Finding the strain along [111] under uniaxial stress that gives SrCl2 (fluorite) a chosen mean nearest-neighbour distance

This example asks at which strain along [111] under uniaxial stress the mean nearest-neighbour distance of SrCl2 (fluorite) equals 2.9690 Å, to within 0.0040 Å. We answer it by calculations in VASP with PBE+D3. Calculations are available only at the following settings: -4.5, -3, -1.5 and 0 %.

Our starting point is 0 %, which gives 3.0274 Å. The value so far is too high. Since stretching a crystal usually moves its atoms apart, the next setting should lie on the side this indicates, so we try -1.5 %. It gives 2.9968 Å. If we draw a straight line through the last two results, it meets the target near -2.9 %. We run at -3 %, the closest setting available, and obtain 2.9680 Å. This lies close enough to the target, and we stop here.